Task: find which of 10 crystals that contain lithium has a minimum direct gap of 5.081 eV, within 0.200 eV. Minimum direct gap is calculated one candidate at a time with TASK in GPAW 26.7.0. The calculations used structures previously relaxed with PBEsol.

Candidates and their mean atomic mass, known beforehand:

| candidate | mean atomic mass (u) |
|---|---|
| Li3Sb (P6_3/mmc) | 35.65 |
| LiCoO2 (R-3m) | 24.47 |
| LiTaO3 (R3c) | 47.18 |
| Li8HfO6 (R-3) | 22.00 |
| Li2BiSbO6 (R3) | 44.06 |
| KLiMgTe2 (I-4m2) | 65.11 |
| LiF (rock salt) | 12.97 |
| LiHS (Pmc2_1) | 13.34 |
| NaLi2CuO2 (I4mm) | 22.07 |
| KLiZnTe2 (I-4m2) | 73.32 |

For crystals that contain lithium, earlier results link a higher mean atomic mass to a smaller minimum direct gap in most cases. This trend guides which candidate comes next. Starting with KLiMgTe2, the calculated minimum direct gap is 4.110 eV. To raise the value, LiTaO3 (mean atomic mass 47.18 u, so lower) is tried: 4.838 eV. Estimating linearly, the target corresponds to a mean atomic mass of about 41.20 u. Li2BiSbO6, at 44.06 u, is run next and gives 2.950 eV. Li2BiSbO6 shifted the value the wrong way. Mean atomic mass does not account for everything here. To raise the value, LiCoO2 (mean atomic mass 24.47 u, so lower) is tried: 1.871 eV. The result for LiCoO2 moved away from the target, against the rule of thumb. Mean atomic mass is not the only factor. To raise the value, LiHS (mean atomic mass 13.34 u, so lower) is tried: 4.945 eV. The target is met within the tolerance, and this crystal ends the search.